This search covers 11 crystals of space group P4/mmm that contain nitrogen and targets a density of 4.95 g/cm³ within 0.30 g/cm³. The density is calculated for each candidate in turn, with SCAN in VASP 6.6.1.

For all candidates, the mean atomic mass is known in advance:

| candidate | mean atomic mass (u) |
|---|---|
| TiNbCN | 41.7 |
| ScGaN2 | 35.7 |
| Ca2MgSbN | 48.0 |
| InAlN2 | 42.5 |
| HfNbCN | 74.4 |
| ZrHfN2 | 74.4 |
| Ca2MgPN | 29.9 |
| YScAl2N4 | 30.5 |
| TaNbCN | 75.0 |
| Ca2MgAsN | 38.7 |
| NbRuN2 | 55.5 |

Earlier results for crystals of space group P4/mmm that contain nitrogen show that those with a higher mean atomic mass mostly have a higher density, which guides our choice among them. TaNbCN comes first, and its density is 11.36 g/cm³. The result is above the target. Next is Ca2MgAsN, with a lower mean atomic mass of 38.7 u, giving 3.35 g/cm³. Fitting a straight line to the last two results gives a mean atomic mass near 46.0 u. Running Ca2MgSbN, at 48.0 u, yields 3.86 g/cm³. The result is below the target. Next is NbRuN2, with a higher mean atomic mass of 55.5 u, giving 8.82 g/cm³. The search ends without a hit. Going by the results so far and the rule we followed, the mean atomic mass of the wanted crystal should lie between 48.0 u and 55.5 u. None of the untried candidates meets this. For reference, the nearest result was 3.86 g/cm³, for Ca2MgSbN.